# Searching films with (100) faces for a target work function

Among 11 films with (100) faces, we want the one whose work function lies within 0.02 eV of 4.45 eV. We calculate the work function for one candidate at a time with PBE, using GPAW. The table below lists the mean nearest-neighbour distance of each candidate, taken from earlier calculations.

| candidate | crystal structure | film | mean nearest-neighbour distance (Å) |
|---|---|---|---|
| TiPdSi2(100) | Pmn2_1 | 3.9 Å | 2.4874 |
| Ge2Sn3(100) | P4/mbm | 8.0 Å | 2.8416 |
| NiRuSiGe(100) | P2_1 | 4.7 Å | 2.4150 |
| NbAl2Ni(100) | I-4m2 | 7.6 Å | 2.5318 |
| Ti2SiSn(100) | Pmn2_1 | 3.8 Å | 2.6258 |
| Cu2AuSn(100) | Ama2 | 6.7 Å | 2.6680 |
| NiGe(100) | Pnma | 8.1 Å | 2.3773 |
| NiSi(100) | Pnma | 10.4 Å | 2.2870 |
| Fe2As(100) | P4/nmm | 3.7 Å | 2.4052 |
| SrCaGe(100) | Pnma | 8.2 Å | 3.1369 |
| CaCo2P2(100) | I4/mmm | 3.9 Å | 2.2272 |

In earlier results for films with (100) faces, candidates with a larger mean nearest-neighbour distance mostly showed a smaller work function. That trend guides the selection here.

The calculation for CaCo2P2(100), our first candidate, returns 4.51 eV. To bring the value down toward the target, we try a larger mean nearest-neighbour distance. NiSi(100), at 2.2870 Å, gives 4.84 eV. The rule of thumb failed for NiSi(100), whose result moved away from the target. Mean nearest-neighbour distance is only part of the picture, and the search goes on. To bring the value down toward the target, we try a larger mean nearest-neighbour distance. NiRuSiGe(100), at 2.4150 Å, gives 4.38 eV. The last two results, joined by a straight line, indicate a mean nearest-neighbour distance of about 2.3955 Å. The next candidate is therefore Fe2As(100), whose mean nearest-neighbour distance of 2.4052 Å is closest, and the calculation gives 4.46 eV. That meets the requirement, and this crystal is the one the search was after. The search took four runs.